Target for this search: a mean nearest-neighbour distance of 2.961 Å for Nb3Sn (Cu3Au type), within 0.002 Å, set by choosing the pressure. The runs are done with r2SCAN in VASP 6.6.1. Runs are possible only at the following settings: 0, 1.5, 3 and 6 GPa.

At 0 GPa, the first result is 2.978 Å. So far the result is too high. It is known that pressure usually brings the atoms closer together. Following this, the search moves to 1.5 GPa and obtains 2.969 Å. A straight line through the last two runs reaches the target at about 2.8 GPa. The nearest available setting is 3 GPa, which gives 2.961 Å. The search is complete after three runs, since the value meets the tolerance.

Below, the runs described in this report are given in the order in which they were performed.

```
pressure (GPa)  mean nearest-neighbour distance (Å)
0                                             2.978
1.5                                           2.969
3                                             2.961
```